Question: at which strain along [001] under uniaxial stress does the band gap of AlIn3Cu4O8 (P2/m) reach 0.520 eV, within 0.005 eV? Calculations with PBEsol in VASP are used to find out. The available settings are -1, -0.5, 0, +0.5 and +1 %, and no others can be run.

The first setting tried is 0 %, which gives 0.550 eV.

Too high so far, and one run does not show which way to go. A second run at +0.5 % gives 0.523 eV. Result accepted: +0.5 % gives 0.523 eV, close enough to 0.520 eV, after two runs.